Finding the biaxial strain in the (0001) plane that gives Y2CdP2Br2 (R3m) a chosen in-plane stress

For Y2CdP2Br2 (R3m), we search for the biaxial strain in the (0001) plane that brings the in-plane stress to 1.2 GPa, allowing a deviation of 0.1 GPa. All runs use PBE in CP2K 2026.2. Only the following settings are available for runs: -1.5, -0.75, +0.75 and +1.5 %.

A first calculation at -0.75 % yields -0.6 GPa.
Because more stretching needs more tensile stress, a result that is too low points toward +1.5 %. Running at +1.5 %, we obtain 1.2 GPa.
With 1.2 GPa at +1.5 %, the target is met. In total we needed two runs.